### On the strain along [001] under uniaxial stress required for a chosen band gap in Al2SeS (Pmn2_1)

This study identifies, by calculation, the strain along [001] under uniaxial stress required for the band gap of Al2SeS (Pmn2_1) to equal 1.988 eV within 0.004 eV. All runs use SCAN as implemented in GPAW. The crystal structures had previously been relaxed with PBE. Runs are available exclusively at -1, -0.5, 0, +0.5 and +1 %, and no intermediate settings were examined.

An initial run at +0.5 % yields 2.031 eV. The value so far is above the target. To establish the direction of change, a second run is made at 0 %, returning 2.008 eV.

A straight line through the last two runs reaches the target at approximately -0.43 %. The nearest available setting, -0.5 %, gives 1.986 eV. As this matches 1.988 eV within the tolerance, the procedure is complete after three runs.